Calculations with GFN1-xTB, run in tblite 0.8.0, are made one candidate at a time to find which of 14 crystals that contain gallium reaches a density of 2.8 g/cm³, within 0.1 g/cm³.

Already available for all candidates is the mean atomic mass, shown in the table.

```
candidate	structure	mean atomic mass (u)
Al2Ga4As3P3	P1	54.2
Al3GaAs2P2	Fmm2	45.3
Al2Ga6As7P	Cm	64.2
AlGa7As6N2	R3	62.0
Al2Ga2SbP3	Amm2	51.0
Ga3AsP2	C222	57.7
AlGa2In2P5	I-4m2	55.1
Ga4InAs2P3	P1	63.6
Al3Ga2As4N	I-4m2	53.4
Al3GaSbAs3	Cm	62.1
AlGaIn2As4	R3m	78.3
Al2Ga3BiAs4	R3m	77.2
AlGa3As2P2	Cmm2	56.0
ScAl2GaP4	Pm	36.6
```

Earlier results indicate that, for crystals that contain gallium, the density is mostly higher where the mean atomic mass is higher. The choice of candidates follows this pattern. First in line is AlGa3As2P2, with a calculated value of 4.1 g/cm³. Too high. A lower mean atomic mass should help, so ScAl2GaP4 (36.6 u) comes next and yields 2.8 g/cm³. That matches the target of 2.8 g/cm³, so this is the crystal that was sought.